This section determines, by PBE calculations in SIESTA, the pressure that brings the volume per atom of Ti2Mo2CN (I-4m2) to 12.607 Å³ within 0.040 Å³. Only the settings 0, 3, 6 and 12 GPa can be computed.

At 12 GPa the calculation yields 12.052 Å³. The setting 3 GPa is chosen next, since the value so far is too low and pressure lowers the volume per atom. The calculation at 3 GPa gives 12.588 Å³. The tolerance is met, and no further runs are needed. The search took two runs.